We search for the pressure that brings the lattice parameter c of RuO2 (rutile) to 3.110 Å, within 0.001 Å, using PBE calculations in ABINIT 10.8.3. Runs can be made at 0, 1.5, 3 and 4.5 GPa and at no other settings.

A first run at 0 GPa gives 3.114 Å.
The result so far is too high. The search continues on the side indicated by the fact that pressure usually shortens the lattice parameters, with 3 GPa giving 3.107 Å.
A straight line through the two latest results meets the target near 1.7 GPa, so 1.5 GPa is run next. It gives 3.110 Å.
The result meets the target of 3.110 Å within tolerance, so the search stops here, after three runs.